Search over share of Cd replaced by Zn for a set density in CdS (zinc blende)

For CdS (zinc blende), the question is which share of Cd replaced by Zn gives a density of 4.856 g/cm³, to within 0.030 g/cm³. It is answered with PBEsol calculations in VASP. The available settings are limited to 0, 25, 50, 75 and 100 %.

The first run, at 75 %, gives 4.415 g/cm³. This lies below the target, and one point gives no direction. A second run at 25 % returns 4.732 g/cm³. Drawing a straight line through the last two results gives about 5 %, so the next run is at 0 %, the nearest setting. It gives 4.837 g/cm³. This is within the tolerance, so the search ends.